Calculations with PBE+D3(BJ) in VASP are used to find the biaxial strain in the (0001) plane at which the static permittivity of CaH2O2 (P-3m1) comes to 9.72, within 0.05. The choice is limited to -1.5, -0.75, 0, +0.75 and +1.5 %, since these are the only settings at which runs can be made.

At −1.5 %, the first run yields 10.55. The search began at the edge of the available settings, where the result came out too high. This leaves one direction open, and the run with −0.75 % gives 10.21. Drawing a straight line through the two latest points puts the target at roughly +0.33 %. At 0 %, the nearest available setting, the result is 9.94. A linear estimate from the last two results places the target near +0.61 %, so the next run is at +0.75 %, the closest setting. It gives 9.74. Since this falls within the tolerance, the search is complete after four runs.